How the biaxial strain in the (010) plane was adjusted to set the strain normal to the plane of ZrO2 (P2_1/c)

In this example we wanted to know at which biaxial strain in the (010) plane the strain normal to the plane of ZrO2 (P2_1/c) reached -1.40 %, within 0.10 %. We answered this with MACE-MPA-0 calculations in MACE. We could only run calculations at -1.6, -0.8, +0.8 and +1.6 %, so we limited the search to these settings.

Our first run was at -0.8 %. It gave 0.70 %.

We were too high at this stage. Since a crystal that is stretched in a plane usually gets thinner across it, we moved to +0.8 %, on the side that should correct this. That run gave -0.72 %.

A straight line through the last two runs reached the target at about +1.57 %. The nearest setting available was +1.6 %, which gave -1.39 %.

That was close enough, and the search ended here.